Using PBE in VASP 6.6.1, we search for the biaxial strain in the (0001) plane at which the density of ZrTa3Nb4N8 (P3m1) equals 10.53 g/cm³ to within 0.02 g/cm³. Here the choice is limited: a run can be performed at -0.75, 0, +0.75 and +1.5 %, and at no other setting.

The search opens with a run at +1.5 %, which gives 10.43 g/cm³. To correct a value that is too low, we use the fact that stretching a crystal usually lowers its density. It points to +0.75 % as the next setting, for which we find 10.54 g/cm³. Since this is within the tolerance of the target, the search ends at this point. Between the runs, interpolation puts the point of exactly 10.53 g/cm³ near +0.818 %.